The biaxial strain in the (001) plane that gives Pt5Rh3 (I4/mmm) a chosen volume per atom

For Pt5Rh3 (I4/mmm), the volume per atom depends on biaxial strain in the (001) plane. The aim is a value of 14.380 Å³, within 0.009 Å³. The calculations are done with PBEsol in VASP. The settings at which a calculation may be performed are restricted to -0.5, 0, +0.5 and +1 %.

The search begins at +0.5 %. There the value is 14.500 Å³. So far the result was too high. It is known that stretching a crystal usually gives it more volume. That pointed to 0 % as the next setting. The run gave 14.440 Å³. A linear estimate from the last two runs points to about -0.50 %. The run at -0.5 % is the nearest possible. Its value is 14.379 Å³. The value is close enough to the target. No further runs are needed.